# Which biaxial strain in the (11-20) plane gives Cd2TeSe (P3m1) the wanted mean nearest-neighbour distance

Calculations with LDA in GPAW serve to determine the biaxial strain in the (11-20) plane at which Cd2TeSe (P3m1) reaches a mean nearest-neighbour distance of 2.6362 Å, within 0.0007 Å. Calculations can be carried out only at the following settings: -1.5, -1, -0.5 and 0 %.

The search starts at -1.5 %, which gives 2.6272 Å. Physically, stretching a crystal usually moves its atoms apart. The value so far being too low, the next run uses -1 % and produces 2.6317 Å. Next, a linear estimate through the last two runs gives about -0.50 %, so the run is made at -0.5 %, the nearest available. It gives 2.6365 Å. Here the result falls within the tolerance, which concludes the search.